### Adjusting strain along [11-20] under uniaxial stress to reach a target density in AlBiO3 (R3m)

At which strain along [11-20] under uniaxial stress does the density of AlBiO3 (R3m) reach 8.152 g/cm³, within 0.006 g/cm³? Calculations with PBE in VASP answer the question. Calculations are available only at -0.75, 0, +0.75 and +1.5 %.

A first run at 0 % yields 8.171 g/cm³.

So far the value is too high. It is known that stretching a crystal usually lowers its density, and this points to +0.75 % as the next setting. The calculation there gives 8.141 g/cm³.

The settings 0 % and +0.75 % are neighbours, and the target of 8.152 g/cm³ lies between their results, yet neither result falls within the tolerance. The closer of the two is +0.75 %, with 8.141 g/cm³. A straight line between the two results would reach the target at about +0.48 %.